## Formation energy among crystals of space group I-4m2 that contain selenium

Which of 14 crystals of space group I-4m2 that contain selenium has a formation energy of -0.9560 eV/atom, within a tolerance of 0.0300 eV/atom? To answer this, the formation energy is computed for each candidate in turn with PBEsol in VASP. For all candidates, the mean atomic mass is available beforehand and appears in the table that follows.

```
candidate    mean atomic mass (u)
RbCd2AsSe                      93
RbHg2AsSe                     128
GeSb2Se4                       90
RbZn2AsSe                      74
InGeBiSe4                     102
Hg5SeS4                       121
Cd2HgSeS2                      95
Be5SeS4                        25
InGeSbSe4                      89
Mg3Te2Se                       68
Sc2AgAsSe2                     72
Mg5Se2S3                       38
Hg3Pb2Se5                     141
GeBi2Te2Se2                   129
```

Among crystals of space group I-4m2 that contain selenium, previous calculations indicate that a higher mean atomic mass generally accompanies a higher formation energy. The search is directed accordingly. The first calculation concerns Mg5Se2S3 and yields a formation energy of -1.3284 eV/atom. As the result is too low, Sc2AgAsSe2 is chosen next, its mean atomic mass of 72 u being higher. It produces -0.8869 eV/atom. Joining the last two results by a straight line indicates a mean atomic mass of roughly 67 u for the target. The nearest remaining candidate is Mg3Te2Se (68 u), which gives -0.9386 eV/atom. This crystal is therefore the one sought, and the search concludes.